Choosing among crystals that contain titanium to match a set formation energy

This page records a search among 12 crystals that contain titanium for a formation energy of -2.629 eV/atom, with a tolerance of 0.100 eV/atom. Each candidate is calculated in turn with PBE in ABINIT.

From previous calculations, the volume per atom of each candidate is as follows.

| candidate | volume per atom (Å³) |
|---|---|
| Ti2SnO6 (C222) | 21.316 |
| TiTaSi4 (Amm2) | 14.691 |
| Ti2ZnN2 (P4mm) | 15.201 |
| Ba2HfTiO6 (P4/mmm) | 13.910 |
| TiSnS4 (Imma) | 22.559 |
| TiZnPt2 (Heusler) | 15.328 |
| ZrHfTi2O8 (Imm2) | 11.756 |
| TiSnPb2O6 (R3m) | 13.506 |
| Ba2HfTiO6 (Fm-3m) | 13.860 |
| BaTi2PbO6 (Fm-3m) | 12.738 |
| Sr2HfTiO6 (P4mm) | 13.335 |
| TiMoSi2 (P-6m2) | 14.988 |

For crystals that contain titanium, previous results suggest that the formation energy is usually higher when the volume per atom is larger. This steers the search.

A first calculation, for TiTaSi4, yields a formation energy of -0.415 eV/atom.

This is above the target, so we move to a crystal with a smaller volume per atom, namely ZrHfTi2O8 (11.756 Å³), which gives -3.195 eV/atom.

The last two results, taken on a straight line, reach the target at a volume per atom of approximately 12.354 Å³. The candidate closest to this value is BaTi2PbO6 (12.738 Å³), for which the result is -2.669 eV/atom.

The result meets the target of -2.629 eV/atom, so this is the crystal we wanted.